The task is to find, among 10 crystals of space group P4/mmm, a crystal with a formation energy of -1.47 eV/atom give or take 0.10 eV/atom. We work through the candidates one by one, using PBEsol in Quantum ESPRESSO 7.5.

From earlier calculations, we already know the mean nearest-neighbour distance of each candidate. The table below lists these values.

| candidate | mean nearest-neighbour distance (Å) |
|---|---|
| NaZn4As3 | 2.6175 |
| La2GaRuO6 | 2.0984 |
| CsKPb2I6 | 3.3774 |
| FeCoNi2 | 2.4432 |
| Zn4InAs3 | 2.6220 |
| Na3Ag2 | 3.0805 |
| LiZnPt6 | 2.7120 |
| Sr2TaAlO6 | 2.0779 |
| BaRu2PbO6 | 2.1366 |
| Ti2SnPbO6 | 2.1118 |

We can use what earlier results tell us about crystals of space group P4/mmm. In these, the ones with a larger mean nearest-neighbour distance mostly also have a higher formation energy, and this steers the search.

We begin with NaZn4As3, which gives -0.18 eV/atom.

The value lies above the target, so we turn to BaRu2PbO6, whose mean nearest-neighbour distance of 2.1366 Å is smaller. It comes out at -1.42 eV/atom.

With that, this crystal meets the target of -1.47 eV/atom, and no further candidates need checking.